Target: an isotopically pure lattice thermal conductivity at 300 K of 45.59 W/(m K) for ZnS (wurtzite), with a tolerance of 0.40 W/(m K). We vary the biaxial strain in the (0001) plane and calculate each case with PET-OMAD-S in UPET. Only -0.75, 0, +0.75 and +1.5 % are possible settings for a run here.

We start at +1.5 % and get 39.02 W/(m K). The first run used a setting at the end of the range. Its result was too low. Only settings on one side remain. The next run uses 0 %. It gives 45.67 W/(m K). The result matches 45.59 W/(m K) within the tolerance, which ends the search after two runs. Between the runs, a setting of about +0.018 % would hit 45.59 W/(m K) exactly.